## A wanted density for GeC (P3m1): finding the right biaxial strain in the (0001) plane

The task is to find the biaxial strain in the (0001) plane at which GeC (P3m1) has a density of 6.032 g/cm³, within 0.020 g/cm³. For this, calculations are made with SevenNet-l3i5+D3(BJ) in SevenNet. The choice of settings is limited, since a run can be set up only at -4.5, -3, -1.5 and 0 %.

The first run is made at -3 %, and a value of 6.200 g/cm³ is obtained. The result obtained so far is too high. This can be corrected by using the fact that stretching a crystal usually lowers its density. On that basis 0 % is chosen, giving 5.894 g/cm³. The next setting is found with a straight line through the last two runs, which meets the target at about -1.4 %. At -1.5 %, the nearest setting available, a value of 6.046 g/cm³ is obtained. The target is therefore met within the tolerance, and the search ends here after three runs.